## Finding the share of La replaced by Ce that gives LaIr3 (R-3m) the wanted density

For LaIr3 (R-3m), we search for the share of La replaced by Ce that gives a density of 16.78 g/cm³, within 0.03 g/cm³. Each run uses LDA in VASP 6.6.1. We can run the calculations only at 0, 33.3, 66.7 and 100 %.

We begin with 0 %, which gives 16.56 g/cm³. Our first run sits at an extreme setting, and its value comes out too low. Only settings on one side remain, so we try 66.7 % next, which gives 16.98 g/cm³. A straight line through the last two points meets the target at roughly 35 %. At 33.3 %, the nearest setting, we get 16.79 g/cm³. That is within the tolerance, so no further runs are needed.